The task is to find the biaxial strain in the (100) plane at which NiB (Cmcm) has a Fermi velocity of 4.531 ×10⁵ m/s, within 0.020 ×10⁵ m/s. I use PBEsol calculations in the unnamed code for it. The available runs cover -3.6, -2.4, -1.2 and 0 %, with nothing in between.

At −3.6 %, the first run comes out at 4.201 ×10⁵ m/s. A value below the target came from the very first run, which used an extreme setting. Only the settings on the opposite side are left, and −1.2 % is tried next, giving 4.424 ×10⁵ m/s. Drawing a straight line through the last two results, I expect the target near 0.0 %. I run the nearest available setting, 0 %, and get 4.538 ×10⁵ m/s. This lies within the tolerance, so I stop the search.